How the strain along [0001] under uniaxial stress can be chosen to give LaYO3 (P3m1) a set volume per atom

We now ask at which strain along [0001] under uniaxial stress the volume per atom of LaYO3 (P3m1) reaches 15.239 Å³, to within 0.010 Å³, and we answer this with calculations using PBE in Quantum ESPRESSO 7.5. The only settings at which we can run the calculation are -0.75, 0, +0.75 and +1.5 %.

Our first run is made at 0 % and returns 15.263 Å³.

We know that stretching a crystal usually gives it more volume. With the current value too high, this points us toward -0.75 %, and the run there gives 15.200 Å³. The target of 15.239 Å³ falls between the results for -0.75 % and 0 %, two adjacent settings, and neither is close enough to count. We therefore report the closer one, 0 %, with 15.263 Å³, and note that a linear estimate puts the target at about -0.29 %.